The question for GePbSeS (Pm) is at which biaxial strain in the (001) plane its volume per atom reaches 24.68 Å³, within 0.09 Å³. We are answering it with rev-vdW-DF2 calculations in VASP 6.6.1. We can carry out the calculations at -2.4, -1.2, 0, +1.2 and +2.4 %, and at no other settings.

First up is the run at 0 %, which gives 25.15 Å³. Our current value is too high, and stretching a crystal usually gives it more volume. That tells us which side to search, so the next setting was -1.2 %, giving 24.68 Å³. That result falls inside the tolerance, which completes the search.